Share of Ti replaced by Nb as a route to a target bulk modulus in Ti3Al5Co4 (Pm)

To find the share of Ti replaced by Nb that brings the bulk modulus of Ti3Al5Co4 (Pm) to 137.2 GPa within 1.0 GPa, runs with SevenNet-0 in SevenNet 0.13.0 are made at several settings. Runs could be performed at 0, 33.3, 66.7 and 100 % and at no other settings.

To begin with, a run at 33.3 % gives 143.3 GPa. This is too high, and one run does not show which way to go, so a second run is made at 0 %. It gives 137.9 GPa. Since this is within the tolerance of the target value, the search was complete after two runs.